Calculations with PET-OMat-S in UPET 0.3.1 were used to find the biaxial strain in the (0001) plane that brings the mean nearest-neighbour distance of Ni7Si4 (P-6m2) to 2.334 Å within 0.002 Å. Within this data set, the setting takes the values -1.5, 0, +1.5 and +3 % only.

At 0 %, the first calculation yields 2.311 Å. Because stretching a crystal usually moves its atoms apart and the present value is too low, setting +1.5 % was taken next. It gave 2.321 Å.

Drawing a straight line through the last two points places the target at about +3.4 %. The run at +3 %, the nearest available setting, gives 2.333 Å. The deviation from the target of 2.334 Å is within the tolerance, and the search ends after three runs.